**Tuning Li4NF (I4_1/a) to a target minimum direct gap by way of the biaxial strain in the (001) plane**

This search looks for the biaxial strain in the (001) plane that brings the minimum direct gap of Li4NF (I4_1/a) to 2.36 eV, within 0.01 eV, using PBEsol in FLEUR. The settings open to us are limited to -2.4, -1.2, 0, +1.2 and +2.4 %.

Run one is at -1.2 % and gives 2.43 eV. That is too high, and one run does not show which way to go, so a second run is made at +1.2 %. It gives 2.30 eV. A linear estimate from the last two runs points to about +0.1 %. The closest available setting, 0 %, gives 2.36 eV. The search ends with this run, as the result lies within the tolerance.